Which of 9 crystals of space group R-3c has a minimum direct gap of 3.4 eV, to within 0.2 eV, is determined by calculating one candidate after another with PBE0@PBE in GPAW 26.7.0. Structural relaxation was carried out with PBEsol before the calculations reported here.

For all candidates, the mean atomic mass is available beforehand. The values are listed below.

\begin{tabular}{lr}
\hline
candidate & mean atomic mass (u) \\
\hline
InBO3 & 35 \\
LiTaO3 & 47 \\
CdCS3 & 44 \\
ZnCO3 & 25 \\
LaAlO3 & 43 \\
LiNO3 & 14 \\
Al2O3 & 20 \\
In2O3 & 56 \\
CaCO3 & 20 \\
\hline
\end{tabular}

Among crystals of space group R-3c, earlier results indicate that the minimum direct gap is mostly smaller where the mean atomic mass is higher. This trend was used in selecting candidates.

For LiNO3, the first candidate, the minimum direct gap is calculated to be 6.4 eV. Since the value is too high, the search moves to a higher mean atomic mass. For InBO3, with 35 u, 5.9 eV is obtained. As the value exceeds the target, a candidate with a higher mean atomic mass is chosen, namely In2O3 (56 u), which yields 3.4 eV. This crystal is thus the one sought, and no further candidates were calculated. In total, three runs were made.